# A screen of crystals of three elements for a chosen density

Among 9 crystals of three elements, we looked for one with a density of 5.12 g/cm³, within 0.30 g/cm³. The density was calculated with PET-OMat-S in UPET, candidate by candidate. Each candidate came with a known mean atomic mass, shown below.

```
candidate  structure  mean atomic mass (u)
Zn5CoO6         P3m1                    40
NbAlC2        P6_3mc                    36
In2Ni3Sn2       C2/m                    92
Zr2CN            R3m                    52
TaWN2          P-3m1                    98
Ti4CN3          C2/m                    31
NaBiTe2       P4/mmm                   122
Ta5CrC6         C2/m                    86
CuBiS2           R3m                    84
```

The choice followed earlier results for crystals of three elements. In these, the density was mostly higher where the mean atomic mass was higher.

The first candidate was Ta5CrC6. Its density came out as 13.01 g/cm³. The result was above the target. We chose Ti4CN3, whose mean atomic mass was lower at 31 u. It gave 5.22 g/cm³. The crystal matched the target. We stopped here.